### Which pressure gives H2C7S6 (P-1) the wanted band gap

At what pressure does the band gap of H2C7S6 (P-1) reach 0.65 eV, within 0.02 eV? Calculations with LDA in SIESTA answer the question. These calculations start from structures relaxed with r2SCAN+D3(BJ). Runs were possible at a fixed set of values, namely 0, 2, 4 and 6 GPa.

At 4 GPa, the first calculation yields 0.51 eV. So far the value is too low. To learn which way to move, we also run at 0 GPa. That gives 0.86 eV.

A linear estimate from the last two runs puts the target near 2.4 GPa. We run at 2 GPa, the nearest setting. The result is 0.64 eV. This result is close enough to the target of 0.65 eV. The search is over after three runs.